The goal was to find, among 10 crystals of three elements, a crystal with a band gap of 0.694 eV, give or take 0.080 eV. Candidates were calculated one by one with PW91 in GPAW.

The mean nearest-neighbour distance of the candidates had been calculated before, and the values appear in the table below.

\begin{tabular}{lrr}
\hline
candidate & structure & mean nearest-neighbour distance (Å) \\
\hline
Cd2SeS & P3m1 & 2.5909 \\
HfAlC2 & P4/mmm & 2.2454 \\
Li2HgSn & F-43m & 2.9653 \\
ScZn2Ni & Heusler & 2.6772 \\
Mg2SeS & P-4m2 & 2.5064 \\
Al3InAs4 & P-43m & 2.5096 \\
TiTaGe2 & Pmm2 & 2.7346 \\
GaAlP2 & P-4m2 & 2.3864 \\
AlGa2P3 & P3m1 & 2.3896 \\
ScInN2 & R-3m & 2.2807 \\
\hline
\end{tabular}

Earlier results for crystals of three elements showed that those with a larger mean nearest-neighbour distance mostly had a smaller band gap, and this guided the choice.

The calculation for TiTaGe2, the first candidate, gave 0.000 eV. Since the value was below the target, Cd2SeS was tried next, with a smaller mean nearest-neighbour distance of 2.5909 Å. The result was 0.653 eV. This was the crystal in question, since its value lay within the tolerance of the target.